**Target mean nearest-neighbour distance in crystals of space group Ima2 that contain nitrogen**

Which of 12 crystals of space group Ima2 that contain nitrogen has a mean nearest-neighbour distance of 1.69 Å, within 0.02 Å? The mean nearest-neighbour distance is calculated with PBE in VASP 6.6.1, one candidate at a time. The following table gives the mean atomic mass, known in advance, for all candidates:

```
candidate,mean atomic mass (u)
GaAlN2,31.2
YAlN2,36.0
ZnGeN2,41.5
MgSiN2,20.1
GeSnN2,54.8
Ta2NbCN2,82.5
MgGeN2,31.2
B2PN,16.7
MgSnN2,42.8
GaInN2,53.1
BaCeNCl3,66.3
Nb2WCN2,68.3
```

Earlier work on crystals of space group Ima2 that contain nitrogen links mean atomic mass to mean nearest-neighbour distance. A higher mean atomic mass mostly comes with a larger mean nearest-neighbour distance. The choice of candidates follows this.

First comes BaCeNCl3. The calculated mean nearest-neighbour distance is 2.68 Å. The result is above the target, so we pick a crystal with a lower mean atomic mass. This is B2PN, with 16.7 u. It yields 1.70 Å. This is within the tolerance. The search is complete.